Search among crystals of space group Cm for a given maximum zone-centre phonon frequency without LO shift

One candidate at a time, PET-MAD-S 1.6 calculations in UPET are used to find which of 12 crystals of space group Cm reaches a maximum zone-centre phonon frequency without LO shift of 698.7 cm⁻¹, to within 20.0 cm⁻¹.

Known mean atomic masses of the candidates:

```
candidate      mean atomic mass (u)
TaW3Si6Ge2                     87.2
ScGa2In3N6                     51.1
Al3Ga2InSb6                    88.8
ScIn5N6                        58.6
Al3GaSb3P                      68.4
GaInSbN                        80.1
Al2GaIn3As3N3                  61.2
HfTi5C3N3                      41.3
TaNb3Bi2As2                   128.4
TaNbP4                         66.3
Ga2SnPbAs2P2                   84.6
TaNb5Bi6                      158.3
```

Previous results show that, for crystals of space group Cm, the mean atomic masses and maximum zone-centre phonon frequencies without LO shift mostly move in opposite directions: a higher mean atomic mass goes with a lower maximum zone-centre phonon frequency without LO shift. The choice was made accordingly.

The search begins with Ga2SnPbAs2P2, which gives 299.0 cm⁻¹. Below target, hence a candidate with a lower mean atomic mass: ScGa2In3N6 (mean atomic mass 51.1 u) gives 657.7 cm⁻¹. Linear estimate: mean atomic mass about 47.3 u. The closest remaining candidate is HfTi5C3N3, at 41.3 u. Result: 712.6 cm⁻¹. This matches the target within the tolerance, and the search ends with this crystal.